Our goal is to find, among 10 crystals of space group P1 that contain nitrogen, a crystal with a band gap of 2.187 eV, to within 0.100 eV. The band gap is calculated with r2SCAN in VASP 6.6.1, one candidate at a time.

To guide the choice we have the mean atomic mass for all candidates, as listed here.

```
candidate      mean atomic mass (u)
Al7GaP4N4                        27
AlIn5SbAs3N2                     81
TiTaNbCN2                        60
Zn4Si3GeN8                       33
Al5Ga3N8                         29
MgZnIn2Si2N6                     38
AlGaAsN                          46
Mg3ZnSi2Ge2N8                    28
Al5Ga3P4N4                       33
Mg3Si2Ge2SnN8                    32
```

Earlier results for crystals of space group P1 that contain nitrogen show that those with a higher mean atomic mass mostly have a smaller band gap, and we use this to guide the choice.

1. The first candidate is Mg3ZnSi2Ge2N8, which gives 3.694 eV.
2. The result exceeds the target, so a higher mean atomic mass is needed. AlGaAsN has 46 u and gives 0.000 eV.
3. As the result falls short of the target, Mg3Si2Ge2SnN8, with a lower mean atomic mass of 32 u, is calculated next and gives 2.186 eV.

That settles it: this is the crystal we were looking for, found after three runs.